### Finding the pressure that gives PdTe (NiAs type) a wanted lattice parameter c

This entry determines, by PBEsol calculations in Quantum ESPRESSO, the pressure at which PdTe (NiAs type) attains a lattice parameter c of 5.580 Å within 0.003 Å. I can only run calculations at the following settings: 0, 1, 2 and 3 GPa.

Beginning with 0 GPa, I get 5.623 Å. With the value too high at this point, I use the fact that pressure usually shortens the lattice parameters. Accordingly I run 2 GPa next, which gives 5.590 Å. A straight line through the last two runs reaches the target at about 2.6 GPa. The nearest setting available is 3 GPa, which gives 5.575 Å. No available setting meets the target. The neighbouring settings 2 GPa and 3 GPa give results on either side of 5.580 Å, and neither is close enough. I report 3 GPa as the closest, with 5.575 Å, and estimate by linear interpolation that the target would be reached at about 2.7 GPa.